In this exercise we ask at which biaxial strain in the (001) plane the density of InP (zinc blende) reaches 4.600 g/cm³, within 0.009 g/cm³. We answer it with GFN1-xTB calculations in tblite. Keep in mind that results can be obtained for -4.5, -3, -1.5 and 0 % only, so those are the settings we can check.

Run one is at 0 % and yields 4.540 g/cm³. So far the result is too low. Here it helps that stretching a crystal usually lowers its density. Following that, we move to -3 %, which gives 4.654 g/cm³.

A linear estimate from the last two runs puts the target at roughly -1.6 %. The nearest setting we can use is -1.5 %, which gives 4.594 g/cm³. The result falls within the tolerance, so the search is finished after three runs.